Co2Ir (P3m1): locating the biaxial strain in the (0001) plane that yields a chosen volume per atom

The aim is to find the biaxial strain in the (0001) plane that brings the volume per atom of Co2Ir (P3m1) to 12.02 Å³, within a tolerance of 0.03 Å³. The calculations are carried out with PET-OMat-S in UPET. No settings other than -3, -2, -1 and 0 % could be computed in this series.

A first calculation was made at 0 %. It gave 12.38 Å³. It is known that stretching a crystal usually gives it more volume. As the present value is too high, the search moved to -2 %, which gave 12.00 Å³. This result falls within the accepted tolerance around the target of 12.02 Å³. No further setting was tested. Interpolating between the runs, exactly 12.02 Å³ would be reached at about -1.89 %.